Which of these 10 crystals of three elements has an effective electron mass of 0.42 mₑ, to within 0.02 mₑ? We find out by calculating candidates one after another with PBEsol in Quantum ESPRESSO.

Here is the band gap of each candidate, taken from earlier calculations:

| candidate | band gap (eV) |
|---|---|
| HfGeO4 (Pmmn) | 1.145 |
| Ga3InN4 (I-42m) | 0.978 |
| AlAsO4 (P-42_1m) | 1.772 |
| CsK3F4 (Pm-3m) | 5.056 |
| CsClO3 (R3m) | 5.187 |
| In2CdSe4 (Aem2) | 0.635 |
| Al5BN6 (R3) | 4.311 |
| NaGaSe2 (I-42d) | 1.731 |
| Ca2TeS (P4/mmm) | 1.548 |
| Na2GeO3 (Cmc2_1) | 3.065 |

Earlier work on crystals of three elements gives a useful rule of thumb: larger band gap, mostly larger effective electron mass. That is what steers the next pick.

For the first candidate, In2CdSe4, the effective electron mass is 0.09 mₑ.

Too low. Next is AlAsO4, whose band gap is larger at 1.772 eV, and it gives 0.34 mₑ.

We fell short, so the next pick has a larger band gap. That is Na2GeO3, with 3.065 eV, giving 0.42 mₑ.

This is the crystal we were looking for, so the search stops after three runs.